For 13 crystals that contain magnesium, the aim was to find one with a minimum direct gap of 3.27 eV, within 0.10 eV. The minimum direct gap was obtained one candidate at a time, with AM05 in Quantum ESPRESSO. The crystal structures had been relaxed with PBEsol before these calculations were made. The mean atomic mass is already known for every candidate and is listed below:

| candidate | mean atomic mass (u) |
|---|---|
| MgCdHF3 (Cmcm) | 32.45 |
| MgZnCdSe3 (P3m1) | 73.17 |
| MgPbO2 (P4/nmm) | 65.88 |
| MgCO3 (R-3c) | 16.86 |
| MgZnAl4O8 (F-43m) | 23.26 |
| Mg2TeS (P6_3mc) | 52.07 |
| MgO (wurtzite) | 20.15 |
| Mg5ZnO6 (C2/m) | 23.57 |
| Mg4Te3Se (P-6m2) | 69.87 |
| Mg2GeO4 (spinel) | 26.46 |
| Mg3Se2S (I-4m2) | 43.82 |
| Mg3ZnO4 (R-3m) | 25.29 |
| MgZnO2 (P3m1) | 30.42 |

The candidates were chosen with the help of earlier results for crystals that contain magnesium, in which a higher mean atomic mass mostly goes together with a smaller minimum direct gap. A value of 3.62 eV was obtained for Mg5ZnO6, the first candidate. To bring the result down, MgZnO2 was taken next, as its mean atomic mass of 30.42 u is higher. It gave 1.76 eV. A straight line through the last two results puts the target at a mean atomic mass of about 24.86 u. Of the candidates left, Mg3ZnO4 comes nearest (25.29 u), and it gave 3.29 eV. With this value the target of 3.27 eV is reached within the tolerance, and this crystal was taken as the answer after three runs.